### A target minimum direct gap among crystals that contain aluminium

A minimum direct gap of 0.7 eV, within 0.1 eV, is sought among 11 crystals that contain aluminium. Candidates are calculated one after another with WC in FLEUR MaX-R8.1. The crystal structures had been relaxed with PBE before these calculations. For all candidates, the mean atomic mass is known in advance. The values are as follows.

```
candidate          mean atomic mass (u)
Al2AsP (R3m)                      39.96
AlBN2 (P-6m2)                     16.45
Al2AsP (P-4m2)                    39.96
Al4Sb3As (P-43m)                  68.52
LuYAl2O6 (P4/mmm)                 41.38
YAl3N4 (Cmmm)                     28.23
AlIn2P3 (P3m1)                    58.26
AlInO3 (R3c)                      37.96
Al4BiSb3 (P-4m2)                  85.27
AlGa2AsP2 (P3m1)                  50.55
Al2SbP (R3m)                      51.67
```

The search was guided by earlier results for crystals that contain aluminium. In these, the minimum direct gap is mostly smaller where the mean atomic mass is higher.

The search begins with YAl3N4, which gives 1.7 eV.

This is too high. A crystal with a higher mean atomic mass is next. This is AlGa2AsP2, with a mean atomic mass of 50.55 u. It gives 1.2 eV.

A linear estimate from the last two results gives a mean atomic mass of about 72.87 u. The closest remaining crystal is Al4Sb3As, at 68.52 u. Its result is 0.8 eV.

This is the crystal that was looked for. No further crystals were checked.